Which of 9 crystals of space group P4/mmm that contain indium has a Young's modulus of 96 GPa, within 7 GPa? The Young's modulus is calculated with PBEsol in VASP 6.6.1, one candidate at a time.

The table lists the formation energy of each candidate, taken from earlier calculations.

| candidate | formation energy (eV/atom) |
|---|---|
| In4NiAg | -0.0943 |
| LuGaIn2 | -0.4139 |
| Zn4InAs3 | -0.0274 |
| LuAlIn2 | -0.3616 |
| InNiAu2 | -0.0964 |
| ScInN2 | -0.9052 |
| InAu2Pd | -0.2944 |
| ZrInN2 | -0.7373 |
| InPt2Ir | -0.1665 |

In earlier results for crystals of space group P4/mmm that contain indium, formation energy and Young's modulus mostly move in opposite directions. A candidate with a higher formation energy is therefore expected to have a lower Young's modulus.

Starting with ZrInN2 gives 215 GPa. The last result is too high. A higher formation energy points to InAu2Pd (-0.2944 eV/atom), which gives 86 GPa. A straight line through the last two results puts the target at a formation energy of about -0.3287 eV/atom. LuAlIn2 comes nearest among those left, at -0.3616 eV/atom, and gives 95 GPa. This crystal meets the target of 96 GPa, and the search ends after three runs.